A crystal with a mean nearest-neighbour distance of 2.0215 Å, within a tolerance of 0.0200 Å, is sought among 16 crystals that contain oxygen. Calculations are performed one crystal at a time, with rSCAN in VASP. The table below lists the candidates together with their mean atomic mass, which is available beforehand.

| candidate | mean atomic mass (u) |
|---|---|
| KLaO2 (R-3m) | 53 |
| BaAl2SnO6 (P4/mmm) | 41 |
| HfSi3O8 (C2/m) | 33 |
| SnSiO4 (I-4) | 35 |
| KAlSiO4 (P31c) | 23 |
| CrAgO2 (R-3m) | 48 |
| SiGeO4 (Cmmm) | 27 |
| Rb2TaNbO6 (Fm-3m) | 54 |
| Li3AlGa2O6 (C2/m) | 24 |
| Gd2O3 (P-3m1) | 72 |
| LiCoO2 (P4/mmm) | 24 |
| Li2AlGaO4 (C2/m) | 22 |
| SrHfO3 (I4/mcm) | 63 |
| SrSnO3 (I4/mcm) | 51 |
| BaSrTa2O6 (Fm-3m) | 68 |
| HfTi3O8 (C2/m) | 38 |

In earlier results for crystals that contain oxygen, the mean atomic mass and the mean nearest-neighbour distance mostly rise together: a higher mean atomic mass goes with a larger mean nearest-neighbour distance. This trend is used in selecting the next candidate.

The search begins with Rb2TaNbO6, giving 2.1866 Å.

As the last result is too high, BaAl2SnO6, with a lower mean atomic mass (41 u), was calculated next and gave 1.9993 Å.

Being below the target, the result points to a higher mean atomic mass. For CrAgO2 (mean atomic mass 48 u), the calculation gave 2.0183 Å.

The value falls within the tolerance, so the search was stopped at this crystal.